The biaxial strain in the (001) plane at which the volume per atom of Cs2BrCl (P4mm) attains 40.067 Å³, within 0.050 Å³, was located by means of PBE calculations in CP2K. Runs are available at -1.5, -1, -0.5 and 0 % and at no other settings.

The first calculation, at 0 %, gave 40.732 Å³. The current result was too high, and given that stretching a crystal usually gives it more volume, the appropriate next setting was -1 %. This run returned 40.053 Å³. The result is within the tolerance, and no further runs were needed. In total the search took two runs. Interpolating the results, a value of exactly 40.067 Å³ would be expected at approximately -0.979 %.